# Screening crystals that contain zinc for a target minimum direct gap

Target: a minimum direct gap of 5.3 eV, within 0.1 eV, among 11 crystals that contain zinc. Each candidate is calculated separately with HSE06@PBE in GPAW. These runs start from structures that LDA had already relaxed.

The candidates, with their mean atomic mass, which is known already:

| candidate | mean atomic mass (u) |
|---|---|
| ZnAg2GeS4 (I-4) | 60.2 |
| CaZnSeS (P3m1) | 54.1 |
| ZnAlInS4 (I-4) | 47.9 |
| Zn3BeCd4Te8 (Pm) | 104.7 |
| ZnO (wurtzite) | 40.7 |
| MgZnO2 (P4/mmm) | 30.4 |
| Mg6ZnCdS8 (Cmmm) | 36.3 |
| Mg3ZnO4 (P4/mmm) | 25.3 |
| Zn4Si3GeSb8 (P-4) | 87.0 |
| Mg3ZnSe4 (P3m1) | 56.8 |
| MgZn2Te3 (Imm2) | 89.6 |

Guide for the choice: in earlier results for crystals that contain zinc, those with a higher mean atomic mass mostly have a smaller minimum direct gap.

Starting with ZnO, the calculated minimum direct gap is 2.7 eV. That's too low, so next is a crystal with a lower mean atomic mass: Mg3ZnO4, at 25.3 u. It gives 5.6 eV. A linear estimate from the two most recent results suggests a mean atomic mass of approximately 26.9 u. The nearest remaining candidate is MgZnO2 (P4/mmm), with 30.4 u, which yields 4.9 eV. Nothing found after three runs. The goal was 5.3 eV, and the results point to a mean atomic mass somewhere between 25.3 u and 30.4 u. No candidate left to try sits in that range. The nearest value came from Mg3ZnO4, with 5.6 eV.